Search over strain along [11-20] under uniaxial stress for a specified transverse strain of Cu2AsBr (P3m1)

At what strain along [11-20] under uniaxial stress does Cu2AsBr (P3m1) have a transverse strain of -1.2 %, within 0.1 %? This is determined by calculation, using PBEsol in GPAW. Calculations can only be run at the following settings: -3, -1.5, +1.5 and +3 %.

Starting at -3 %, the value obtained is 1.2 %. Because a crystal that is stretched in one direction usually shrinks across it, a value that is too high points towards -1.5 %. That setting is run next and yields 0.6 %. On a linear estimate the target lies at roughly +3.0 %, so the next run was at +3 %. It gives -1.2 %. This meets the target of -1.2 % within tolerance. The search is complete after three runs.